### Solving for the share of Ga replaced by Al at which GaAgO2 (R-3m) reaches a target lattice parameter c

We seek the share of Ga replaced by Al at which GaAgO2 (R-3m) has a lattice parameter c of 18.8117 Å, within 0.0100 Å. The calculations use SevenNet-l3i5 in SevenNet. Only the following settings can be computed: 0, 25, 50, 75 and 100 %.

A run at 50 % comes first. It returns 18.7623 Å.

This is too low. One run does not show which way to go. A second run at 25 % gives 18.8175 Å. This is close enough. The search is complete after two runs.